One by one, 10 crystals of space group R3m can be calculated with PBEsol in the unnamed plane-wave code. The question is which of them has a density of states near the Fermi level of 0.46 states/eV per atom, within 0.02 states/eV per atom.

Earlier calculations supply one number per candidate, the volume per atom:

| candidate | volume per atom (Å³) |
|---|---|
| BaTa3O6 | 12.19 |
| Cu3Pd3Sn2 | 14.87 |
| Sc2Al2GeC2 | 16.23 |
| TaC | 13.72 |
| HfTiSi | 18.57 |
| In2SbP | 29.83 |
| Ti3CN | 11.33 |
| ZrVC | 13.52 |
| VWCS | 11.91 |
| BiFeO3 | 11.66 |

Among crystals of space group R3m, a larger volume per atom has mostly gone with a lower density of states near the Fermi level in earlier results, and the search uses this to pick candidates.

1. The search starts with Cu3Pd3Sn2, whose density of states near the Fermi level turns out to be 0.35 states/eV per atom.
2. The result is too low. Aiming higher, we pick a candidate with a smaller volume per atom, namely VWCS with 11.91 Å³, and obtain 0.75 states/eV per atom.
3. A straight-line estimate from the last two runs calls for a volume per atom of around 14.06 Å³. Next comes TaC, the nearest remaining candidate at 13.72 Å³, which gives 0.45 states/eV per atom.

This is the crystal the search was looking for, found after three runs.